### The defect formation energy of rhodium vacancies in crystals that contain rhodium: a search for a target value

Among 11 rhodium vacancies in crystals that contain rhodium, we look for a defect formation energy of 1.799 eV. Anything within 0.080 eV will do. The defect formation energy comes from MACE-MPA-0 calculations in MACE, done for one candidate after another.

Earlier calculations give the outward shift of the neighbours of each candidate. They are listed below.

| candidate | crystal structure | defect | mean outward shift of neighbours (Å) |
|---|---|---|---|
| Rh3IrO8 | C2/m | Rh vacancy (site 2 of 2), cell of 23 atoms | 0.15 |
| Rh3Si2 | P-3m1 | Rh vacancy (11-fold site), cell of 29 atoms | −0.04 |
| Rh | P6_3/mmc | Rh vacancy (site 2 of 2), cell of 35 atoms | −0.03 |
| ScRh | CsCl type | Rh vacancy, cell of 31 atoms | −0.02 |
| LaLuRh6B4 | P6/mmm | Rh vacancy, cell of 35 atoms | −0.02 |
| Al2Rh | P4/mmm | Rh vacancy, cell of 23 atoms | −0.04 |
| Pt5Rh3 | I4/mmm | Rh vacancy (next to 10 Pt and 2 Rh), cell of 31 atoms | −0.04 |
| RhB | NiAs type | Rh vacancy, cell of 31 atoms | 0.07 |
| Al2RhRu | P4/mmm | Rh vacancy, cell of 31 atoms | −0.04 |
| LaRh3B2 | P6/mmm | Rh vacancy, cell of 35 atoms | 0.02 |
| Al4NiRhRu2 | Pmm2 | Rh vacancy, cell of 31 atoms | −0.03 |

In earlier results for rhodium vacancies in crystals that contain rhodium, outward shift of the neighbours and defect formation energy mostly rise together. So we pick candidates by their outward shift of the neighbours.

1. Our first calculation is for the Rh vacancy in Al2Rh. It gives 0.666 eV.
2. Since the value is too low, a crystal with a larger outward shift of the neighbours is chosen next. This is the Rh vacancy in LaRh3B2, with 0.02 Å, and it gives 2.873 eV.
3. Since the value exceeds the target, the next candidate should have a smaller outward shift of the neighbours. This is the Rh vacancy in Rh, at −0.03 Å, which yields 1.795 eV.

So this is the crystal that matches the target of 1.799 eV. The search ends.